YNiC2 (Amm2): the biaxial strain in the (001) plane is sought at which the volume per atom equals 11.722 Å³ within 0.030 Å³. Runs use r2SCAN in VASP 6.6.1. Runs are available only at -3, -2, -1 and 0 %.

The search begins at 0 %, with a result of 12.121 Å³. The result so far is too high, and stretching a crystal usually gives it more volume. This points to −2 %, which gives 11.810 Å³. A straight line through the last two runs reaches the target at about −2.6 %. The nearest available setting, −3 %, gives 11.655 Å³. The search ends without a match. Settings −3 % and −2 % are adjacent and bracket the target of 11.722 Å³. Neither result is within tolerance. Closest: −3 %, with 11.655 Å³. A straight line between them gives about −2.6 %.